**Tuning the density of FePt3 (P4/mmm) by strain along [001] under uniaxial stress**

This exercise finds the strain along [001] under uniaxial stress giving FePt3 (P4/mmm) a density of 18.713 g/cm³, within 0.005 g/cm³. All runs are MEAM calculations in LAMMPS 22 Jul 2025. The calculations can be set up for the following settings and no others: -1.6, -0.8, 0, +0.8 and +1.6 %.

We start at -0.8 % and obtain 18.767 g/cm³.

The value so far is too high. Since stretching a crystal usually lowers its density, the next run uses 0 %. It gives 18.743 g/cm³.

A straight line through the last two points hits the target at about +1.00 %. At +0.8 %, the closest available, we obtain 18.715 g/cm³.

The result lies within the tolerance, and the target of 18.713 g/cm³ is met after three runs.